SevenNet-l3i5 calculations in SevenNet are used to find, among 11 crystals of four elements, one with a bulk modulus of 199.2 GPa. A result within 6.0 GPa counts as a match. Candidates are calculated one by one. The table lists the mean nearest-neighbour distance of each candidate, taken from earlier calculations.

```
candidate    structure  mean nearest-neighbour distance (Å)
ZnCdCu2O4       P4/mmm                                 2.19
Sr4InAuN2         Amm2                                 2.69
Fe2RuSbO6           R3                                 2.05
Sr6GaBiO2       P4/mmm                                 2.80
HfNiRuSi2         Cccm                                 2.42
ZrHfNb2O8         C222                                 2.06
Si2Ge3SnN8          Pm                                 1.81
HfCrCN             R3m                                 2.15
Cd2Si2Sb3As         C2                                 2.56
In8NiCuAg2        P422                                 2.83
Ni3Pd2RuSi3       Amm2                                 2.37
```

Within crystals of four elements, the bulk modulus is mostly lower where the mean nearest-neighbour distance is larger. Earlier results show this trend. It guides which candidate comes next. The search starts with ZnCdCu2O4. The result is 159.3 GPa. Too low. Fe2RuSbO6 is chosen next for its smaller mean nearest-neighbour distance of 2.05 Å. The result is 198.5 GPa. This crystal is the one sought. The search ends.